The question to be answered is which of 8 films with (101) faces that contain silver has a density of states near the Fermi level of 0.44 states/eV per atom, within 0.03 states/eV per atom. The density of states near the Fermi level is calculated for one candidate at a time with r2SCAN in the unnamed plane-wave code.

The table below lists the mean nearest-neighbour distance of the candidates, taken from earlier calculations.

```
candidate	crystal structure	film	mean nearest-neighbour distance (Å)
Th4CuAg(101)	–	9 Å, Ag at the surface	2.959
Th2Ag(101)	I4/mcm	4.5 Å	3.078
Th4AgAu(101)	–	9 Å, Au at the surface	3.064
In2Ag(101)	I4/mcm	6.7 Å	2.840
Cu2Ag3(101)	P4/nmm	5.6 Å	2.625
Zr4AgAu(101)	P4/mmm	12.5 Å	2.968
Th4AgHg(101)	–	9 Å, Hg at the surface	3.096
Th4ZnAg(101)	–	9 Å, Zn at the surface	3.048
```

For films with (101) faces that contain silver, earlier results indicate that the density of states near the Fermi level is mostly higher where the mean nearest-neighbour distance is larger. This trend is used in choosing the next candidate.

Th4AgHg(101) is calculated first. The result is 1.28 states/eV per atom. As the result is too high, In2Ag(101) is taken next, its mean nearest-neighbour distance of 2.840 Å being smaller. The calculation gives 0.46 states/eV per atom. Since the target of 0.44 states/eV per atom is met within the tolerance, this crystal is taken as the answer.